Which biaxial strain in its plane gives LaBr2 (single layer) a density of states near the Fermi level of 1.57 states/eV per atom, within 0.01 states/eV per atom? Each run is a PBE calculation in VASP 6.6.1. Runs are limited to 0, +1, +2 and +4 %.

At 0 % the calculation gives 1.53 states/eV per atom.

First run at an extreme setting: the value is too low. All remaining settings lie on one side of it. Next is +2 %, with a result of 1.57 states/eV per atom.

That lies close enough to the target of 1.57 states/eV per atom, and the search stops here after two runs.